In this part we want to find the pressure at which the change in volume per atom of ZnTe (P6_422) reaches -6.79 %, within 0.40 %. To answer this we ran calculations with SevenNet-l3i5 in SevenNet 0.13.0. The runs were limited to 2, 4, 6 and 8 GPa, so no other settings were available to us.

The first run, at 8 GPa, gives -11.45 %.

The value from the first run, at the extreme setting, was too low. With only one direction left to go, we moved on to 6 GPa. This run gave -9.20 %.

The linear estimate from the last two runs is about 3.9 GPa. We used 4 GPa, the nearest available setting, which gives -6.64 %.

We stopped here, since this result is within the tolerance. In total the search took three runs.